## Share of Ni replaced by Co as a means of setting the density of states near the Fermi level of Ni3PtGe4 (Pm)

Calculations with PBEsol in CP2K are used to locate the share of Ni replaced by Co at which the density of states near the Fermi level of Ni3PtGe4 (Pm) reaches 0.360 states/eV per atom to within 0.008 states/eV per atom. Runs are limited to 0, 33.3, 66.7 and 100 %, and no intermediate settings are available.

The initial calculation at 66.7 % yields 0.434 states/eV per atom. The value exceeds the target. Since one run alone does not indicate the direction, we try 100 % next and obtain 0.678 states/eV per atom.

Since the last step moved away from the target, the next setting is 33.3 %, in the opposite direction. The result is 0.356 states/eV per atom. The target value is thus reached within the tolerance, and the search ends at this point. Interpolated between the calculated points, 0.360 states/eV per atom is reached at about 35.0 %.